Finding the share of Si replaced by Ga that gives TiWSi2 (P-6m2) the wanted lattice parameter c

At which share of Si replaced by Ga does the lattice parameter c of TiWSi2 (P-6m2) reach 7.8939 Å, within 0.0030 Å? We answer this with calculations using r2SCAN in VASP 6.6.1. Only the settings 0, 5.56, 12.5 and 25 % can be used for the runs, so we have to pick from this list.

Our first run is at 25 %. It gives 8.1515 Å.

Here is what we know so far: the first run used the end of the range, and its value is too high. The remaining settings all lie on one side of it. Trying 5.56 % next, we get 7.8951 Å. Good, that lies within the tolerance of the target value. The search ends here.